At which pressure does the lattice parameter a of Rb2Te (P6_3/mmc) reach 5.65 Å, within 0.02 Å? Calculations with LDA in VASP 6.6.1 answer this. Only the values 0, 1.5, 3, 4.5 and 6 GPa can be sampled in the calculations.

The starting point is 6 GPa. It gives 5.60 Å. The value is too low at this point. We moved to 4.5 GPa, since pressure usually shortens the lattice parameters. The new value is 5.66 Å. The value is within the tolerance. No further runs are needed. The search took two runs.